## Finding a crystal with a given heat capacity at 300 K among crystals that contain scandium

The target is a heat capacity at 300 K of 17.8 J/(K·mol of atoms), within 0.3 J/(K·mol of atoms). The candidates are 11 crystals that contain scandium. Each is calculated in turn with PBEsol in Quantum ESPRESSO 7.5.

The following table shows the mean atomic mass for each candidate. These values are known in advance.

| candidate | structure | mean atomic mass (u) |
|---|---|---|
| ScInN2 | R3m | 46.9 |
| Sc2SbP | P4/mmm | 60.7 |
| ScAu | CsCl type | 121.0 |
| YScSi2O7 | C2 | 27.5 |
| Cs2NaScF6 | Fm-3m | 44.8 |
| ScAl3N4 | Pm-3m | 22.7 |
| ScAlN2 | C2/m | 25.0 |
| ScNi | CsCl type | 51.8 |
| ScAlIr2 | P4/mmm | 114.1 |
| YScN2 | R3m | 40.5 |
| Sc3PbB | Pm-3m | 70.6 |

For crystals that contain scandium, mean atomic masses and heat capacities at 300 K mostly rise together in earlier results. So a higher mean atomic mass points to a higher heat capacity at 300 K. The choice follows this rule.

The search begins with ScAlIr2. It gives 23.1 J/(K·mol of atoms).

The value is too high. We choose ScNi, whose mean atomic mass is lower, at 51.8 u. It returns 24.5 J/(K·mol of atoms).

ScNi breaks the rule of thumb. Its result moved away from the target. The mean atomic mass does not settle the matter alone. We keep searching. Since the value exceeded the target, the next candidate had a lower mean atomic mass. This was ScAl3N4 (22.7 u), which gave 18.0 J/(K·mol of atoms).

That is the crystal we wanted. The search took three runs.